# Tuning the mean nearest-neighbour distance of TiMo3N4 (P-6m2) by biaxial strain in the (11-20) plane

Calculations with PET-MAD-S 1.6 in UPET 0.3.1 are used to find the biaxial strain in the (11-20) plane at which TiMo3N4 (P-6m2) attains a mean nearest-neighbour distance of 2.143 Å, to within 0.001 Å. Calculations are available only at the settings 0, +1, +2 and +3 %.

The first run, at 0 %, gives 2.137 Å. It is known that stretching a crystal usually moves its atoms apart. As the result so far is too low, the search moves to +1 %, where the value is 2.143 Å. This meets the target: at +1 %, the value is 2.143 Å. The search took two runs.